The target is a band gap of 3.22 eV, with a tolerance of 0.20 eV, and the candidates are 14 crystals of three elements. Their band gap is calculated one by one with HSEsol in VASP 6.6.1. The crystal structures used here had been relaxed beforehand with PBEsol.

The known values of the mean atomic mass for the candidates are collected in the following table.

```
candidate	mean atomic mass (u)
Si5Sn2C (Cmm2)	49
VInO4 (I4_1/a)	38
ZrSi2O6 (C222)	27
In3SbAs2 (Cmc2_1)	103
RbAlO2 (Fd-3m)	36
MgP2O6 (P4_2/mnm)	20
CsCu2Br3 (Cmcm)	83
Al5As2P3 (R3m)	38
Ag5PS4 (Cmc2_1)	70
NaLi2Sb (Heusler)	40
HfTiO4 (I4_1/a)	48
Al3Sb2N (P3m1)	56
MgZn3O4 (Pm)	36
Pb8Se5S3 (P2/m)	134
```

Earlier results suggest a useful rule for crystals of three elements: where the mean atomic mass is higher, the band gap is mostly smaller. The search followed this rule in choosing candidates.

The search begins with HfTiO4, for which the calculation gives 4.83 eV.

With the result too high, CsCu2Br3 is chosen next for its higher mean atomic mass of 83 u. It gives 3.35 eV.

This value meets the target within the tolerance, so this crystal is the one being looked for.